Maximum zone-centre phonon frequency without LO shift of AlBAsN (P-6m2) as a function of pressure

Using PBE+D3 in CP2K, runs at several settings of the pressure are made until the maximum zone-centre phonon frequency without LO shift of AlBAsN (P-6m2) lies within 1.0 cm⁻¹ of 954.4 cm⁻¹. The available settings are limited to 0, 1.5, 3 and 4.5 GPa.

We start at 4.5 GPa, which gives 977.4 cm⁻¹.

Settings on only one side remain after the first run, at an extreme setting, returned a value that is too high. Running 1.5 GPa next gives 962.8 cm⁻¹.

A straight line through the two latest runs meets the target at roughly −0.2 GPa. The next run is therefore at 0 GPa, the nearest available setting, giving 953.8 cm⁻¹.

The target value 954.4 cm⁻¹ is reached within the tolerance, which ends the search.

The table below lists all runs described above, in the order in which they were performed.

```
pressure (GPa)	max. phonon at Γ, no LO shift (cm⁻¹)
4.5	977.4
1.5	962.8
0	953.8
```